## Finding the biaxial strain in the (001) plane that gives ZnGa4Ni (C2/m) a chosen volume per atom

The target is a volume per atom of 15.97 Å³ for ZnGa4Ni (C2/m). A deviation of up to 0.02 Å³ is acceptable. We change the biaxial strain in the (001) plane and calculate with PBEsol in GPAW. Only the following settings can be chosen for a run: -2.25, -1.5, -0.75 and 0 %.

The first run is at 0 %. It gives 16.23 Å³.

The current value is too high. Here the physics helps, since stretching a crystal usually gives it more volume. The next setting is therefore -0.75 %. It gives 16.11 Å³.

A straight line through the two latest points crosses the target at roughly -1.62 %. So we go to -1.5 %, the nearest setting. This gives 15.98 Å³.

The result is close enough to the target of 15.97 Å³. We can stop the search now.